This brief searches 8 crystals that contain aluminium for a formation energy of −2.79 eV/atom within 0.10 eV/atom. Candidates are calculated one by one with PBE+U in VASP 6.6.1. Earlier calculations give the following volume per atom for each candidate.

| candidate | structure | volume per atom (Å³) |
|---|---|---|
| CaAl3NiO7 | Cmme | 12.6 |
| VAlPbO4 | Cmce | 12.9 |
| BaAl2Ni2O7 | P-1 | 14.6 |
| Sr2VAl3O8 | P2_1 | 14.7 |
| Gd3Zr2AlSn3 | P6_3/mcm | 25.1 |
| EuAlCo | Pnma | 19.7 |
| CrAl2F9 | P-3m1 | 12.9 |
| Cs2V2Al2O9 | P-1 | 19.4 |

In crystals that contain aluminium, as earlier results show, a higher formation energy mostly accompanies a larger volume per atom. The search uses this as a guide. A first calculation, for VAlPbO4, gives −2.48 eV/atom. That is too high. The next candidate has a smaller volume per atom: CaAl3NiO7 (12.6 Å³), which gives −2.72 eV/atom. The search ends with this crystal, which meets the target after two runs.